Our task is to find, among 13 crystals that contain selenium, a crystal with a band gap of 1.275 eV, within 0.090 eV. Each candidate is calculated in turn with LDA, using PySCF 2.15.1. The crystal structures used here had been relaxed beforehand with PBEsol. The mean atomic mass of each candidate is known beforehand and is listed below.

| candidate | mean atomic mass (u) |
|---|---|
| TaNbSe3 (Pm) | 102.2 |
| LaSeF (P6_3/mmc) | 79.0 |
| Pb6Te2Se3S (Pm) | 147.3 |
| Ta3NbSe6 (Pm) | 111.0 |
| Sr3CaSe4 (Pm-3m) | 77.4 |
| MgSe (zinc blende) | 51.6 |
| TaCu3Se4 (P-43m) | 85.9 |
| Sr2SeS (P4/mmm) | 71.6 |
| GaInCdSe4 (P222) | 87.5 |
| AlGaSe3 (Cc) | 66.7 |
| Cd6TeSe2S3 (P2/m) | 88.0 |
| Pb2TeSe (R-3m) | 155.2 |
| Pb6TeSe2S3 (P2/m) | 135.4 |

Within crystals that contain selenium, earlier results show that a smaller band gap is mostly found together with a higher mean atomic mass, and we let this guide the choice. We start with GaInCdSe4, whose band gap comes out as 0.715 eV. As the last result is too low, we pick AlGaSe3, whose mean atomic mass of 66.7 u is lower, and find 1.315 eV. That falls within the tolerance, so the search ends here with this crystal after two runs.